I searched 13 crystals that contain indium for a band gap of 1.3 eV, allowing 0.1 eV either way, calculating one candidate at a time with revPBE in FLEUR MaX-R8.1. Before these calculations, the crystal structures were relaxed with PBE. Here are the candidates with their mean atomic mass, which I had before the search.

\begin{tabular}{lr}
\hline
candidate & mean atomic mass (u) \\
\hline
ScAl3In2N6 (P3m1) & 36.63 \\
In2AsP (P-4m2) & 83.88 \\
ScInO3 (R3c) & 41.55 \\
ScInN2 (R-3m) & 46.95 \\
Sc3InN4 (P-43m) & 38.21 \\
ScInAg2 (Heusler) & 93.88 \\
AlInCu2O4 (P-3m1) & 41.61 \\
Al3In2N5 (R-3m) & 38.06 \\
ScInCu2O4 (P-3m1) & 43.86 \\
InAg9Sb2 (P-6m2) & 110.76 \\
ScInN2 (P4/mmm) & 46.95 \\
ZnIn2O4 (spinel) & 51.29 \\
Al2GaInSb4 (P-4m2) & 90.69 \\
\hline
\end{tabular}

The choice of candidates follows earlier results for crystals that contain indium: there, those whose mean atomic mass is higher mostly have a band gap that is smaller. First I calculated In2AsP and got 0.0 eV. The value lies below the target, so I went on to ScInN2 (R-3m), whose mean atomic mass is lower (46.95 u). It gave 1.9 eV. The last two results place the target at a mean atomic mass of about 58.61 u on a straight line. Nearest among the remaining crystals is ZnIn2O4 (51.29 u), which gave 1.3 eV. Since this result is within the tolerance, I stopped here. This is the crystal the search was for.